Question: which of 11 crystals that contain cadmium has a maximum atomic spin moment of 6.78 μB, within 0.20 μB? The maximum atomic spin moment is calculated with PBE+U in VASP, one candidate at a time. The volume per atom of each candidate is known from earlier calculations. The table lists them.

<table>
<tr><th>candidate</th><th>structure</th><th>volume per atom (Å³)</th></tr>
<tr><td>Eu2CdP2</td><td>Cmc2_1</td><td>26.5</td></tr>
<tr><td>VCdF5</td><td>Cmcm</td><td>15.2</td></tr>
<tr><td>Cd3CoC4O12</td><td>R-3</td><td>11.4</td></tr>
<tr><td>Eu2CdCu2</td><td>P4/mbm</td><td>25.5</td></tr>
<tr><td>CdFeTe3O8</td><td>C2</td><td>17.1</td></tr>
<tr><td>CdNi2S2O10</td><td>Fddd</td><td>11.3</td></tr>
<tr><td>MnCd4O5</td><td>C2/m</td><td>13.2</td></tr>
<tr><td>CdNi2GeO5</td><td>P4/nmm</td><td>12.1</td></tr>
<tr><td>NaVCdO4</td><td>Cmcm</td><td>14.1</td></tr>
<tr><td>Cs4CdFe3F12</td><td>R-3m</td><td>18.3</td></tr>
<tr><td>MnCdCuO4</td><td>Cmcm</td><td>12.9</td></tr>
</table>

Earlier results for crystals that contain cadmium show that a larger volume per atom mostly goes with a larger maximum atomic spin moment. This guides the choice. The search starts with CdNi2S2O10. The result is 1.77 μB. Too low, so the search moves to a larger volume per atom. Eu2CdCu2 has 25.5 Å³ and gives 6.76 μB. This is the crystal searched for. The search ends.